# Using thickness of a film with (100) faces to steer WO2 (rutile) toward a chosen surface energy

This search concerns WO2 (rutile): which thickness of a film with (100) faces gives a surface energy of 1.55 J/m², within 0.01 J/m²? Each run is a PBE calculation in the unnamed plane-wave code. The settings available for the runs are 5, 7.5, 10 and 12.5 Å, and no others.

First setting: 5 Å. Result: 1.68 J/m². The value from the first run, made at the extreme setting, is too high. With only one direction left, we take 7.5 Å next. The result is 1.54 J/m². The value lies within the tolerance of the target, so no further runs are needed.